Candidates: 12 crystals that contain silicon. The minimum direct gap of each is calculated in turn with HSE06@PBE in GPAW 26.7.0 until one reaches 1.190 eV within 0.200 eV. The geometries used here come from an earlier relaxation with PBEsol.

The table below gives the mean atomic mass of every candidate, which is known beforehand.

| candidate | structure | mean atomic mass (u) |
|---|---|---|
| SiGe5 | P-3m1 | 65.2 |
| Si7Sn5 | Cm | 65.8 |
| Si2GeSnO8 | Imm2 | 31.3 |
| HfSiCO6 | P1 | 35.0 |
| Si3N4 | P6_3/m | 20.0 |
| SiGe3C4 | P-43m | 36.8 |
| Si2SnO6 | C2 | 30.1 |
| La3SiI5 | P-1 | 119.9 |
| Y3SiF5 | P-62m | 43.3 |
| MgZnSi2O6 | R3 | 24.2 |
| KAlSiO4 | P31c | 22.6 |
| SiPbO4 | Pmn2_1 | 49.9 |

For crystals that contain silicon, earlier results show that those with a higher mean atomic mass mostly have a smaller minimum direct gap. The next candidate is chosen on this basis.

Candidate 1: MgZnSi2O6. Result: 6.763 eV. The result is above the target, so the next candidate has a higher mean atomic mass: SiGe5, at 65.2 u. It gives 0.854 eV. The result is below the target, so the next candidate has a lower mean atomic mass: SiPbO4, at 49.9 u. It gives 1.254 eV. This crystal is the one sought. The search is complete.